# Selecting from crystals that contain oxygen by density

This section identifies which of 11 crystals that contain oxygen has a density of 5.551 g/cm³, within 0.100 g/cm³. We calculated candidates one by one with optB88-vdW in CP2K. For each candidate, the table gives the known mean atomic mass.

| candidate | structure | mean atomic mass (u) |
|---|---|---|
| LaCO | C2/m | 55.64 |
| ZnWO4 | P2/c | 52.20 |
| Sr3MgO4 | Pm-3m | 43.90 |
| SrCaHf2O6 | P4/mmm | 58.07 |
| BaSrZr2O6 | Fm-3m | 50.34 |
| GaInCdO4 | R3m | 51.56 |
| AlCuO2 | R-3m | 30.63 |
| HfO2 | I4_1/amd | 70.16 |
| CuO | P4/nmm | 39.77 |
| WO2 | rutile | 71.95 |
| MoO3 | P2_1/m | 35.99 |

We guided the choice by a trend seen in earlier results for crystals that contain oxygen. Those with a higher mean atomic mass mostly show a higher density.

1. WO2 was calculated first. It gives 10.750 g/cm³.
2. To lower the result, we chose MoO3, whose mean atomic mass is lower (35.99 u). This gives 4.741 g/cm³.
3. A linear estimate places the target near a mean atomic mass of 40.84 u. The closest remaining candidate is CuO, with 39.77 u, which gives 5.475 g/cm³.

It is therefore the crystal we were looking for. The search took three runs.